For AlB3N4 (Imm2), the question is which pressure brings the effective electron mass to 0.603 mₑ, within 0.020 mₑ. This is answered by calculations with PBE+D3 in SIESTA. The crystal structures had been relaxed with PBE+D3(BJ) before these calculations. Runs are limited to 0, 2, 4, 6 and 8 GPa, and no intermediate settings are available.

Starting at 4 GPa, we obtain 0.487 mₑ.
This is too low, and a single run does not show which way to go, so a second run is made at 6 GPa. It gives 0.443 mₑ.
Drawing a straight line through the two most recent points gives about −1.3 GPa for the target. The closest setting we can use is 0 GPa, and it yields 0.647 mₑ.
The last two results define a straight line that meets the target at about 1.3 GPa. At 2 GPa, the nearest setting available, the value is 0.539 mₑ.
Between the neighbouring settings 0 GPa and 2 GPa the result passes the target of 0.603 mₑ, but neither of them falls within the tolerance. Of the two, 0 GPa comes closest, with 0.647 mₑ. Interpolating linearly, the target would be reached at about 0.8 GPa.